## CdSiAsP (Cc): setting the mean nearest-neighbour distance by means of the share of Si replaced by Ge

The question is at which share of Si replaced by Ge the mean nearest-neighbour distance of CdSiAsP (Cc) reaches 2.3580 Å, within 0.0020 Å. Calculations with HSE06 in VASP 6.6.1 provide the answer. Calculations are available only at 0, 25, 50, 75 and 100 %, so the search is confined to these settings.

A first run at 75 % produces 2.3944 Å. This is too high, and a single run does not show in which direction to move, so a second calculation is made at 100 %. It gives 2.4204 Å. A linear estimate based on the two most recent runs places the target near 40 %, so the next calculation is made at 50 %, the closest available setting. It yields 2.3707 Å.

A further step in the same direction, to 25 %, yields 2.3642 Å. Drawing a straight line through the last two points suggests a setting of about 1 %. The calculation at 0 %, the nearest possible value, gives 2.3593 Å. This is close enough to the target of 2.3580 Å, and the search ended after five runs.

The complete series of runs, in the order in which it was carried out, is given in the following table.

```
share replaced (%)  mean nearest-neighbour distance (Å)
75                                               2.3944
100                                              2.4204
50                                               2.3707
25                                               2.3642
0                                                2.3593
```